Search among 11 crystals of space group P3m1 for a minimum optical phonon frequency of 129.8 cm⁻¹, within 2.0 cm⁻¹. Each candidate is calculated separately with PBE+D3, using CP2K 2026.2.

Previous calculations provide the bulk modulus of all candidates. They are collected in the following table.

```
candidate   bulk modulus (GPa)
GaInAsN                  83.84
AlTlAsP                  58.35
Al3As2P                  74.31
Zn2Cd2TeS3               57.23
SiPb3                    27.88
HgCdSe2                  48.69
AlIn2AsP2                64.38
GaIn2Sb3                 42.57
InBPN                   130.51
Al3SbAsP                 65.28
ZnCdSe2                  54.98
```

Earlier results for crystals of space group P3m1 show that those with a higher bulk modulus mostly have a higher minimum optical phonon frequency. This guides the choice of the next candidate.

For GaInAsN, the first candidate, the calculated minimum optical phonon frequency is 54.1 cm⁻¹.

The value is below the target. The next candidate, InBPN, has a higher bulk modulus of 130.51 GPa and yields 130.9 cm⁻¹.

The tolerance is met, and the search ends with this crystal.